Which of 12 chlorine-doped crystals comes to a change in volume per atom of 4.49 %, within 0.20 %, was determined through successive r2SCAN calculations in the unnamed code, one candidate per run. The candidates and their distance to the site's neighbours, as known from earlier calculations, are set out below.

| candidate | crystal structure | defect | mean distance to neighbours (Å) |
|---|---|---|---|
| Zn5HgSeS5 | P3m1 | Cl-doped, cell of 48 atoms | 2.5824 |
| MgCr2O4 | I4_1/amd | Cl-doped, cell of 28 atoms | 2.3672 |
| ZnHgSeS | Pmm2 | Cl-doped, cell of 32 atoms | 2.7842 |
| HgTe | P3_221 | Cl-doped, +2.25% biaxial strain in the (0001) plane, cell of 24 atoms | 2.7103 |
| Sc2O3 | C2/m | Cl-doped, cell of 30 atoms | 2.5205 |
| Al2O3 | R-3c | Cl-doped, cell of 40 atoms | 2.2240 |
| Zn5Cd2Se2S5 | R3m | Cl-doped, cell of 42 atoms | 2.6642 |
| Hf5Te4 | I4/m | Cl-doped, cell of 27 atoms | 2.8064 |
| CdCu2SnTe2Se2 | Fmm2 | Cl-doped, cell of 32 atoms | 2.6812 |
| TiNbS4 | Cmmm | Cl-doped, cell of 24 atoms | 2.7467 |
| MgPt5P | P4/mmm | Cl-doped, cell of 28 atoms | 2.5335 |
| Zn2CdS3 | I-4m2 | Cl-doped, cell of 30 atoms | 2.6420 |

For chlorine-doped crystals, earlier calculations indicate that the change in volume per atom is mostly smaller where the distance to the site's neighbours is larger. The search made use of this. The initial candidate, Cl-doped CdCu2SnTe2Se2, has a calculated change in volume per atom of -1.13 %. This is too low, so a crystal with a smaller distance to the site's neighbours is taken next: Cl-doped Al2O3, with a distance to the site's neighbours of 2.2240 Å. It gives 5.74 %. Drawing a straight line through the last two points suggests a distance to the site's neighbours of roughly 2.3072 Å, and Cl-doped MgCr2O4, at 2.3672 Å, is the closest candidate left. Its value is 4.11 %. The search ended without a match. Taken together, the results and the rule that guided the search place the sought crystal at a distance to the site's neighbours between 2.2240 Å and 2.3672 Å, yet none of the remaining candidates falls within that interval. The closest value obtained was that of Cl-doped MgCr2O4, at 4.11 %.